# Tuning the lattice parameter c of GeSiC2 (P-6m2) by pressure

For GeSiC2 (P-6m2), the question is which pressure gives a lattice parameter c of 5.9812 Å within 0.0500 Å. Each run is a rev-vdW-DF2 calculation in VASP. Calculations are available only at 0, 2, 4, 6 and 8 GPa.

At 0 GPa, the starting point, the result is 6.9314 Å. The last result is too high. As pressure usually shortens the lattice parameters, the next candidate is 2 GPa, whose run gives 6.5497 Å. The change was in the right direction but too small. A run further on, at 4 GPa, gives 6.3077 Å.

The last two results, joined by a straight line, point to about 6.7 GPa. At 6 GPa, the nearest setting, the result is 6.1274 Å. A straight line through the last two runs reaches the target at about 7.6 GPa. The nearest available setting, 8 GPa, gives 5.9807 Å. The result lies within the tolerance, and the search stops here.